Which of 15 crystals of four elements has a minimum direct gap of 1.7 eV, to within 0.2 eV? To answer this, the minimum direct gap is calculated candidate by candidate with r2SCAN, using the unnamed code.

Values of the mean nearest-neighbour distance from earlier calculations are available for all candidates and are listed below.

```
candidate           mean nearest-neighbour distance (Å)
ScAlBi2O6 (P-6m2)                                 2.046
Ga3CuP2Te2 (P-4m2)                                2.448
BaHf2PbO6 (Imm2)                                  2.165
In6SbAsP4 (Cm)                                    2.585
Ba3HfTi2O9 (P-3m1)                                2.165
Ba2BiSbO6 (R-3)                                   2.186
CaCdGeP2 (P6_3mc)                                 2.588
Cd5Te2Se2S (R3m)                                  2.661
La2MgGeO6 (R-3)                                   2.019
Ba3Nb2ZnO9 (P-3m1)                                2.165
Y2Sc2InN5 (C2/m)                                  2.282
RbCa2AsSe (I-4m2)                                 2.920
Cu2Ag2TeO6 (C2/m)                                 1.987
La2SeNF (C2/m)                                    2.539
ScAlInN3 (P3m1)                                   2.176
```

The choice of candidate follows a trend seen in earlier results for crystals of four elements: where the mean nearest-neighbour distance is larger, the minimum direct gap is mostly smaller.

As the first candidate we take Cd5Te2Se2S. Its minimum direct gap comes out at 0.5 eV. Because the last result is too low, we move to Ga3CuP2Te2, whose mean nearest-neighbour distance of 2.448 Å is smaller. The calculation yields 0.6 eV. The result is below the target, so we continue with Y2Sc2InN5, a candidate with a smaller mean nearest-neighbour distance (2.282 Å), and obtain 1.6 eV. That agrees with the target of 1.7 eV closely enough, so this is the crystal in question, and the search stops.